The question was what biaxial strain in the (001) plane brings the strain normal to the plane of Hf4CN3 (Pm-3m) to 0.386 %, give or take 0.030 %. I searched for the answer with PET-MAD-S 1.6 in UPET. Runs are possible only at -1, -0.5, +0.5 and +1 %.

Starting at -0.5 %, I got a value of 0.191 %.
The last result was too low, and since a crystal that is stretched in a plane usually gets thinner across it, -1 % was the sensible next setting. That run gave 0.381 %.
That meets the target: at -1 % the value is 0.381 %. It took two runs in all.